The target here is a volume per atom of 27.8 Å³ for ZnInAsTe (R3m), accepted within 0.1 Å³. Runs at different values of the share of As replaced by P are calculated with HSE06 in the unnamed plane-wave code until one meets it. The set of settings for which runs can be carried out is fixed to 0, 33.3, 66.7 and 100 %.

The starting point is 33.3 %, and the result there is 28.3 Å³.

The value is too high. Since one run alone does not tell which direction lowers it, a second run follows at 100 %, giving 27.2 Å³.

The last two results define a straight line that reaches the target at about 64 %. Since the closest setting available is 66.7 %, the next run uses it and gives 27.8 Å³.

The search is complete after three runs, because this value is within the tolerance.